For Sc2AlN3 (I4/mmm), which strain along [001] under uniaxial stress gives a mean nearest-neighbour distance of 2.150 Å? A result within 0.004 Å counts. We find out with PBEsol in VASP. Pick from 0, +1.5, +3 and +4.5 %. Those are the only settings we can run.

The first run, at 0 %, gives 2.092 Å. The last value was too low. Since stretching a crystal usually moves its atoms apart, the right move is toward +3 %. The result there is 2.149 Å. Good, that is within the tolerance. No more runs are needed.